The question is which of 11 crystals of three elements has a density of 4.426 g/cm³, within 0.100 g/cm³. The density is calculated for one candidate at a time with PBE+D3(BJ) in VASP. The known values of mean atomic mass for all candidates are given in the following table.

```
candidate,structure,mean atomic mass (u)
GaAgBr4,C2/m,82.87
Sb4Se5S,Pmn2_1,91.40
V2TeS3,Imm2,54.28
ZrHf3Se8,P-3m1,104.87
PtSn3S8,C2/m,67.31
ScAuI4,C2/m,124.92
ZrWS4,P-6m2,67.22
As2PCl,P3m1,54.07
WPI,P-6m2,113.90
MgSiN2,Pna2_1,20.10
CoSnH3,Cmcm,36.13
```

Previous results on crystals of three elements were used as a guide. For these, a higher mean atomic mass has mostly been accompanied by a higher density.

For MgSiN2, taken as the first candidate, 3.159 g/cm³ is obtained. Too low a value is obtained, so the search moves to a higher mean atomic mass. As2PCl, at 54.07 u, gives 4.399 g/cm³. The result lies within tolerance, so this is the crystal being searched for.